## TiPbSO2 (Pmm2): steering its band gap with the pressure

For TiPbSO2 (Pmm2), the goal is a band gap of 0.815 eV, with a tolerance of 0.020 eV. The setting to vary is the pressure, and each run is an HSE06 calculation in VASP. All geometries had first been relaxed with PBEsol, a different method from the one used here. The available runs cover 0, 3, 6 and 9 GPa and nothing in between.

We start at 0 GPa and obtain 1.195 eV. An extreme setting was tried first, and the result was too high. The settings on the far side of it do not exist, so the search turns to 6 GPa. This run gives 0.981 eV. The last two results, joined by a straight line, suggest about 10.7 GPa. At 9 GPa, the nearest setting on offer, the value is 0.817 eV. This result falls inside the tolerance, and the search stops here.

Listed below, in order of execution, are the runs that the text has just walked through.

```
pressure (GPa)  band gap (eV)
0                       1.195
6                       0.981
9                       0.817
```